For ZnTe (zinc blende) we set out to find the biaxial strain in the (111) plane at which its band gap reaches 0.969 eV, within 0.010 eV, by calculation with PBE in SIESTA. The calculations could only be carried out at -1, 0, +1 and +2 %, so the answer has to be read from these settings.

Our starting point was +2 %, where the calculation gave 0.866 eV. After the first run, made at an extreme of the range, came out too low, the direction of the search was fixed, and the following run at 0 % produced 1.099 eV. The last two runs, joined by a straight line, point to about +1.1 %. At +1 %, the nearest setting we could use, the calculation gave 0.976 eV. The result matches the target of 0.969 eV within the tolerance, and with three runs made the search was finished.